### Adjusting pressure to reach a set lattice parameter a in NaF (rock salt)

Runs with LDA in SIESTA were made to find the pressure at which NaF (rock salt) had a lattice parameter a of 4.45 Å, within 0.01 Å. Calculations could be carried out only at 0, 3, 6 and 9 GPa.

The first run, at 0 GPa, gave 4.52 Å.

Because pressure usually shortens the lattice parameters, a result that was too high indicated which side to search next. The workflow ran 6 GPa and obtained 4.40 Å.

Following a straight line through the last two points, the target was expected at about 3.5 GPa. The next run, at 3 GPa, gave 4.45 Å.

The tolerance was met at this point, and the search ended.